The question addressed is which of 14 films that contain gallium has an ionisation energy of 5.89 eV, within 0.06 eV. The ionisation energy is calculated one candidate at a time with PBE in GPAW.

Values of band gap from earlier calculations are given below for each candidate.

| candidate | crystal structure | film | band gap (eV) |
|---|---|---|---|
| LiGaTe2(110) | I-42d | 4.5 Å | 2.133 |
| GaIn2As3(100) | Imm2 | 4.3 Å | 1.499 |
| Ga2BiAs(11-20) | P3m1 | 6.5 Å | 0.292 |
| GaInSb2(11-20) | R3m | 4.5 Å | 1.020 |
| GaInBiAs(11-20) | R3m | 6.7 Å | 0.251 |
| Ga4InAs5(100) | Imm2 | 6.2 Å | 0.435 |
| Al2Ga2SbP2N(11-20) | – | 8 Å, N at the surface | 1.310 |
| LiGaSe2(11-20) | R3m | 4.1 Å | 2.590 |
| Ga3B2N5(110) | – | 8 Å, B at the surface | 1.006 |
| Ga3AlAs4(11-20) | P3m1 | 8.1 Å | 1.429 |
| GaP(110) | zinc blende | 9.7 Å | 1.098 |
| AlGaSbAs(11-20) | R3m | 10.6 Å | 0.564 |
| GaSb(11-20) | wurtzite | 4.4 Å | 1.352 |
| CaGa2Sb2(11-20) | R-3m | 4.4 Å | 0.848 |

Among films that contain gallium, a larger band gap has mostly been found together with a higher ionisation energy in earlier results. The choice of the next candidate is guided by this. A first calculation was made for AlGaSbAs(11-20), giving 4.85 eV. The value is too low. The search moves to a larger band gap. For GaIn2As3(100), with 1.499 eV, the result is 5.14 eV. To bring the result up, a candidate with a larger band gap is needed. The next calculation is for LiGaSe2(11-20), with a band gap of 2.590 eV, and gives 6.27 eV. From a straight line through the last two points, the target is expected at a band gap of about 2.223 eV. The run was made for LiGaTe2(110), whose band gap of 2.133 eV is closest, giving 5.87 eV. The search was completed after four runs: LiGaTe2(110) gives 5.87 eV, within the tolerance.